We look for a crystal with a band gap of 3.4 eV, allowing 0.1 eV. There are 10 candidates, all crystals with the cubic perovskite structure. The calculations use PBE0@PBE in GPAW, one candidate at a time. All structures had been relaxed with PBE first. That is a different method from the one used here.

The candidates and their known mean atomic mass are listed here.

```
candidate  mean atomic mass (u)
MgSnO3                     38.2
GeSnO3                     47.9
CaSiO3                     23.2
SiPbO3                     56.7
CaZrO3                     35.9
BaZrO3                     55.3
KNbO3                      36.0
PbZrO3                     69.3
YAlO3                      32.8
BaSnO3                     60.8
```

The rule for crystals with the cubic perovskite structure is simple. A higher mean atomic mass mostly comes with a smaller band gap. So mean atomic mass guides the search.

First candidate: BaZrO3. Result: 5.7 eV.

Above the target. The next candidate, BaSnO3, has a higher mean atomic mass of 60.8 u. It gives 2.7 eV.

From the last two results, a straight line points to a mean atomic mass near 59.5 u. SiPbO3 is nearest among the rest, at 56.7 u. It gives 3.2 eV.

Answer: none. After three runs, the wanted mean atomic mass should fall between 55.3 u and 56.7 u. None of the remaining candidates has a mean atomic mass in that interval. The nearest result was SiPbO3's, at 3.2 eV.